Crystals that contain copper: matching a target Debye temperature

Target: a Debye temperature of 172.7 K, within 10.0 K. The candidates are 9 crystals that contain copper. Their Debye temperature is calculated one by one with PET-OMAD-S in UPET. For all candidates, the mean atomic mass is known in advance. The values follow.

| candidate | structure | mean atomic mass (u) |
|---|---|---|
| Al6CuRu5 | Cmmm | 60.9 |
| CuBTe2 | I-42d | 82.4 |
| CuAu3Sn2Sb2 | P2 | 141.9 |
| ScInCu2 | Heusler | 71.7 |
| Al6Cu3Ir | P3m1 | 54.5 |
| AlGaCu2Te4 | I-4 | 91.8 |
| NiCu | P4/mmm | 61.1 |
| SrCuAgGe2 | I-4m2 | 80.9 |
| ZrTaCu2 | P-6m2 | 99.8 |

Earlier results for crystals that contain copper show a trend. Those with a higher mean atomic mass mostly have a lower Debye temperature. This guides the choice. The rule applies only to crystals that contain copper. The search starts with SrCuAgGe2. The result is 289.6 K. That is too high. The next candidate has a higher mean atomic mass. It is AlGaCu2Te4, with a mean atomic mass of 91.8 u. It gives 218.7 K. Linear estimate: the target lies at a mean atomic mass of about 98.9 u. Among those left, ZrTaCu2 is closest, with 99.8 u. It gives 171.1 K. It matches the target of 172.7 K. The search stops after three runs.